The task was to set the strain along [001] under uniaxial stress so that YSc4GaN6 (P4mm) had a volume per atom of 11.568 Å³, within 0.010 Å³. Calculations with SevenNet-l3i5+D3(BJ) in SevenNet answered it. We could run the calculations at -2, -1, 0, +1 and +2 % and at no other settings.

We started at -2 %. The result was 11.518 Å³.

Stretching a crystal usually gives it more volume. The value so far was too low, so this fixed the side to search. We ran 0 % and obtained 11.621 Å³.

We drew a straight line through the last two results. It hit the target near -1.0 %. We ran the closest setting, -1 %, and got 11.571 Å³.

That fell within the tolerance. No further run was needed.